Target: volume per atom of MnGaRu2 (Heusler) equal to 13.02 Å³, tolerance 0.03 Å³. Variable: biaxial strain in the (10-10) plane. Method: PBEsol. Program: the unnamed code. Runs are available only at the following settings: -1.5, -0.75, 0, +0.75 and +1.5 %.

At 0 %, the calculated value is 12.91 Å³. Because stretching a crystal usually gives it more volume, and the value obtained so far is too low, the search moves to +0.75 %. This run gives 13.04 Å³. This meets the target within the tolerance, which concludes the search.